Among 12 crystals of two elements, one with a longitudinal speed of sound of 4.881 km/s to within 0.100 km/s is sought. Candidates are calculated one after another, using MACE-MPA-0 in MACE 0.3.16. The table below lists the volume per atom of each candidate, taken from earlier calculations.

```
candidate     structure  volume per atom (Å³)
CrNi3              Pmmn                11.122
V3Mo               Cmcm                13.955
Ir2Sb      antifluorite                18.335
ZrC           rock salt                13.221
PtBi          NiAs type                23.626
Al2Ni      antifluorite                15.199
Ta3Nb             Fm-3m                18.263
AlRu          CsCl type                13.627
BaO2             I4/mmm                17.408
Ba2Si3             Imm2                30.284
CuCl           wurtzite                20.062
MnW3              Pm-3n                14.832
```

For crystals of two elements, earlier results indicate that the longitudinal speed of sound is mostly lower where the volume per atom is larger. This trend is used to select the next candidate.

V3Mo is calculated first. Its longitudinal speed of sound is 5.990 km/s.

Since the value exceeds the target, the search moves to a larger volume per atom and takes BaO2 (17.408 Å³). Its result is 5.026 km/s.

A linear estimate from the last two results puts the target near a volume per atom of 17.927 Å³. The nearest remaining candidate is Ta3Nb (18.263 Å³), which yields 3.940 km/s.

With a target of 4.881 km/s, the search yields no match after three runs. The results and the guiding rule indicate a volume per atom between 17.408 Å³ and 18.263 Å³ for the wanted crystal, but the untried candidates all lie outside this interval. The result nearest to it was that of BaO2, 5.026 km/s.